Calculations with HSE06 in VASP 6.6.1 are used to determine the number of layers at which the electron affinity of CuCl (P4_2/ncm) equals 2.94 eV, within 0.02 eV. Structural relaxation preceded these calculations and was carried out with PBE+D3(BJ). Calculations are available only at the following settings: 1, 2, 3 and 4 layers.

A first calculation at 3 layers gives 3.02 eV. This is above the target, and a single run does not show which way to go, so a second run is made at 1 layer. It gives 2.74 eV.

The target lies between the results at 1 layer and 3 layers, so the next run is at 2 layers, between the two. It gives 2.94 eV. The deviation from the target is within the tolerance. The search therefore ends.